# Strain along [0001] under uniaxial stress as a means to set the mean nearest-neighbour distance of GaAlSb2 (R3m)

At which strain along [0001] under uniaxial stress does the mean nearest-neighbour distance of GaAlSb2 (R3m) come to 2.6783 Å, within 0.0009 Å? This is answered with SevenNet-l3i5 in SevenNet. Values can be obtained at -2.25, -1.5, -0.75 and 0 %, but not in between.

Starting at 0 %, the value is 2.6828 Å.

So far the value is too high. It is known that stretching a crystal usually moves its atoms apart. The search therefore moves to -1.5 %, which gives 2.6727 Å.

A straight line through the last two runs reaches the target at about -0.67 %. The nearest setting available is -0.75 %. It gives 2.6778 Å.

With 2.6778 Å at -0.75 %, the target of 2.6783 Å is reached.